Calculations with LDA, performed in VASP, are used to locate the pressure at which AlH3 (R-3c) has an elastic constant C12 of 9.2 GPa, within 1.0 GPa. Within this study, a crystal can be computed at 0, 1.5, 3, 4.5 and 6 GPa only.

The first run, at 0 GPa, gives -6.2 GPa. The search began at the very edge of the available settings, and that first result fell short. The next step was therefore 1.5 GPa, and it produced -0.8 GPa.

A straight line through the previous two results meets the target at approximately 4.3 GPa. Running at the nearest available setting, 4.5 GPa, gives 9.5 GPa. That is close enough to the target of 9.2 GPa, so the search stops after three runs.